Here the question is which of 10 crystals of space group R3m reaches a density of 5.42 g/cm³ within 0.20 g/cm³, answered by calculating one candidate at a time with PBE in CP2K.

The table that follows gives the mean atomic mass of each candidate, known in advance.

```
candidate    mean atomic mass (u)
V3CrO6                      30.08
Zn3Cd4Te6Se                106.45
CdSnTe3                    122.78
Si3GeSn                     55.12
Ag3Au3Sn2                  143.99
Al4InSb5                    83.15
AlGaBi2                    128.67
ZrNb4C2N3                   52.89
LaLuCO                      85.47
VSiC2                       25.76
```

Earlier results for crystals of space group R3m show that those with a higher mean atomic mass mostly have a higher density. This trend guided the choice of candidates.

1. To begin, Ag3Au3Sn2 is taken, giving a density of 11.97 g/cm³.
2. As the value is above the target, Si3GeSn is chosen next for its lower mean atomic mass of 55.12 u, and it gives 3.80 g/cm³.
3. Joining the last two results by a straight line gives an estimated mean atomic mass of about 72.74 u, and Al4InSb5, with 83.15 u, is the closest candidate left. Its result is 4.37 g/cm³.
4. From a straight line through the two most recent results, the target corresponds to a mean atomic mass of roughly 134.78 u. The nearest remaining candidate, AlGaBi2 (128.67 u), gives 6.38 g/cm³.
5. A linear estimate from the last two results places the target near a mean atomic mass of 106.93 u, so Zn3Cd4Te6Se, at 106.45 u the closest among those left, is calculated next. It yields 5.41 g/cm³.

This matches 5.42 g/cm³ within the tolerance, and the search ends with this crystal.